### Which of the crystals of space group R3m has the wanted density

The task is to find, among 14 crystals of space group R3m, a crystal with a density of 7.8 g/cm³, give or take 0.2 g/cm³. We compute the candidates one by one with PET-MAD-S 1.6 in UPET.

We already have the mean atomic mass for each crystal, listed below.

| candidate | mean atomic mass (u) |
|---|---|
| AgTe3 | 122.67 |
| LuCuPF | 72.12 |
| Mg5Te4S | 66.40 |
| NaAlSeS | 40.25 |
| ZnCd3HgTe5 | 124.12 |
| TlBiTeSe | 154.98 |
| Al4SbAs2P | 51.31 |
| GaInBi2 | 150.63 |
| Hf2Mo2C3N | 74.87 |
| Al2GaIn2As5 | 72.79 |
| AlInAs2 | 72.91 |
| Ga4SbAs2P | 72.68 |
| GaIn4As5 | 90.36 |
| In4SbAs2P | 95.23 |

For crystals of space group R3m, those with a higher mean atomic mass mostly have a higher density. We use this to choose the next candidate.

We calculate Mg5Te4S first and get 3.5 g/cm³. The value is below the target. We move to a higher mean atomic mass and try ZnCd3HgTe5 (124.12 u), which gives 6.1 g/cm³. Too low. Next is GaInBi2, whose mean atomic mass is higher, at 150.63 u. The result is 7.1 g/cm³. Below target. TlBiTeSe has a higher mean atomic mass, 154.98 u, and gives 7.8 g/cm³. This crystal fits, and the search is done after four runs.